At which biaxial strain in the (100) plane does the minimum optical phonon frequency of NiCu (P4/mmm) reach 158.6 cm⁻¹, within 2.0 cm⁻¹? Calculations with PBE in Quantum ESPRESSO 7.5 answer this. Only the settings 0, +1.5, +3 and +4.5 % are available for runs.

Starting at 0 %, the result is 189.1 cm⁻¹. The value from the first run, made at an end of the range, is too high. The settings left all lie on one side. The next run uses +1.5 % and yields 178.6 cm⁻¹.

Drawing a straight line through the last two runs puts the target at about +4.4 %. The run at +4.5 %, nearest to it, gives 158.0 cm⁻¹. With this result inside the tolerance, the search for 158.6 cm⁻¹ is complete.